Longitudinal speed of sound across crystals of space group Pmmn: locating a match

Here 12 crystals of space group Pmmn are searched for a longitudinal speed of sound of 6.988 km/s, within 0.100 km/s. PET-OMAD-S runs in UPET 0.3.1 take them one after another.

Below, the mean nearest-neighbour distance of each candidate, taken from earlier calculations.

```
candidate	mean nearest-neighbour distance (Å)
Ag2PdSn	2.79
WMoSi4	2.59
MgCdO2	2.15
AlNi	2.46
ScInN2	2.24
AlCu	2.51
AlAg	2.70
CuIr	2.58
HfTiN2	2.15
RuC2	1.68
Nb2O5	1.86
Al4CuIr	2.50
```

For crystals of space group Pmmn, a larger mean nearest-neighbour distance has mostly come with a lower longitudinal speed of sound in earlier results, and the choice uses this.

A first run on Al4CuIr returns a longitudinal speed of sound of 5.036 km/s. The last result is below the target, so the search moves to a smaller mean nearest-neighbour distance. Nb2O5, with 1.86 Å, gives 6.987 km/s. Done in two runs: this crystal is the one that was looked for.